### Target lattice parameter c of Al3In3As4N2 (P3m1): search over the pressure

We search for the pressure that gives Al3In3As4N2 (P3m1) a lattice parameter c of 19.6084 Å within 0.0040 Å. The lattice parameter c is calculated with PET-OMat-S in UPET. Only the settings 0, 0.5, 1 and 1.5 GPa are available for calculation.

The first run, at 0.5 GPa, gives 19.5766 Å.

The search has so far given a value that is too low. We used the fact that pressure usually shortens the lattice parameters to choose the next setting. That setting is 0 GPa. The result is 19.6074 Å.

The deviation from 19.6084 Å is within the tolerance. In total, the search took two runs.